# Matching a wanted maximum atomic spin moment within crystals that contain oxygen

The task is to find, among 9 crystals that contain oxygen, a crystal whose maximum atomic spin moment is 0.94 μB within 0.09 μB. Calculations with PBE in the unnamed plane-wave code treat one candidate after another.

Earlier calculations give the density of states at the Fermi level of each candidate:

| candidate | structure | DOS at the Fermi level (states/eV per atom) |
|---|---|---|
| CrWO6 | P4/mmm | 0.43 |
| BaCaRuO4 | I4mm | 0.51 |
| Ca2TiRuO6 | I4/m | 0.26 |
| RbYV2O6 | P4/mmm | 0.31 |
| RuPbO3 | cubic perovskite | 0.46 |
| SrCaRuO4 | I4mm | 0.49 |
| Ti2GaCuO6 | P4/mmm | 0.62 |
| NdAgO2 | I4_1/amd | 0.37 |
| BaCaMn2O6 | P4/mmm | 0.19 |

Among crystals that contain oxygen, a higher density of states at the Fermi level has mostly gone with a smaller maximum atomic spin moment in earlier results, and the search uses this.

1. First comes BaCaRuO4, whose maximum atomic spin moment is 0.46 μB.
2. Since the value falls short of the target, RuPbO3 follows, with a lower density of states at the Fermi level of 0.46 states/eV per atom. It yields 0.99 μB.

This crystal is therefore the one sought, and the search ends after two runs.